At which strain along [100] under uniaxial stress does the volume per atom of ZrHfO4 (P-4m2) come to 11.06 Å³, within 0.01 Å³? This was answered with PET-OMAD-S calculations in UPET. Runs were possible only at -2, -1, 0, +1 and +2 %.

The first run, at 0 %, gave 10.98 Å³. The last value came out too low. As stretching a crystal usually gives it more volume, the appropriate side was clear, and +1 % produced 11.01 Å³.

A straight line through the two latest runs gave about +2.7 % for the target, so the next run was at +2 %, the closest available. It gave 11.06 Å³. As this lay within the tolerance, the search stopped here, having used three runs.